Determination of the biaxial strain in the (0001) plane at which YScAlN3 (P3m1) attains a prescribed elastic constant C44

The question addressed here is which biaxial strain in the (0001) plane yields an elastic constant C44 of 134 GPa for YScAlN3 (P3m1), within 1 GPa. It is answered by PBEsol calculations in Quantum ESPRESSO. Runs are possible at -3, -2, -1 and 0 % only, and no other settings were considered.

The initial run is performed at 0 % and gives 124 GPa. With the first run placed at the extreme setting and its value too low, all remaining candidates lay on one side. Of these, -2 % was calculated next and yielded 134 GPa. This result meets the target within the tolerance. The search was accordingly concluded, two runs having been made in all.